A target minimum direct gap of 1.986 eV, with a tolerance of 0.006 eV, is set for AlWO4 (C2/m). The required biaxial strain in the (100) plane is located by calculations with GLLB-SC in GPAW. Before these calculations, the structures were relaxed with HSE06. Calculations can be carried out at 0, +1, +2 and +3 % and at no other settings.

The search is started at 0 %, where 2.064 eV is obtained. +1 % was chosen next and gave 2.020 eV. It was selected because the first run, made at an extreme setting, gave a value that was too high, which leaves only the settings on one side. A straight line through the last two runs reaches the target at about +1.8 %. The nearest available setting, +2 %, gives 1.983 eV. This is within the tolerance, and the search ends after three runs.

All runs described above are listed below in the order in which they were made.

```
strain (%)	minimum direct gap (eV)
0	2.064
1	2.020
2	1.983
```